Goal: find one of 11 crystals that contain antimony with an entropy at 298 K of 41 J/(K·mol of atoms), within 1 J/(K·mol of atoms). Candidates are calculated one by one with PBEsol in VASP 6.6.1.

The following table gives the known volume per atom of the candidates. All values are from earlier calculations.

```
candidate   structure  volume per atom (Å³)
B4Sb3P          P-43m                 16.12
Al3Sb2P          P3m1                 26.18
Ga3Sb2P          Imm2                 25.41
K2Mg2SbP         Imma                 28.23
Al3Sb2P          Imm2                 26.01
Nb3VFe4Sb4      P-43m                 16.70
La2SbP         P4/mmm                 30.23
Ca2Sb          I4/mmm                 30.62
SnSb        rock salt                 28.23
Al3GaSb4           Pm                 29.13
In3Sb2P          Imm2                 31.27
```

For crystals that contain antimony, earlier results link the two properties. Those with a larger volume per atom mostly have a higher entropy at 298 K. The next candidate is chosen on this basis.

Candidate 1 is Nb3VFe4Sb4, with a result of 28 J/(K·mol of atoms).

This is too low. So a crystal with a larger volume per atom is next: Ga3Sb2P, with 25.41 Å³. It gives 35 J/(K·mol of atoms).

Too low. We pick a candidate with a larger volume per atom, Al3GaSb4 (29.13 Å³). The result is 35 J/(K·mol of atoms).

Below the target, so we move to a larger volume per atom. In3Sb2P has 31.27 Å³ and gives 41 J/(K·mol of atoms).

This crystal is the match. The search took four runs.